The question addressed here is at which biaxial strain in the (0001) plane the band gap of Mo2TeSe2S (P3m1) equals 0.48 eV to within 0.01 eV. Calculations with rev-vdW-DF2 in VASP are used to answer it. The available runs are restricted to the settings 0, +0.5, +1 and +1.5 %.

The initial run is made at 0 % and gives 0.57 eV.

Because the initial run was made at the extreme setting and its value was too high, the search could continue in one direction only. At +1 % the value is 0.40 eV.

The last two results, joined by a straight line, reach the target at roughly +0.53 %. At +0.5 %, the nearest available setting, the result is 0.48 eV.

This meets the target within the tolerance, and the search is concluded.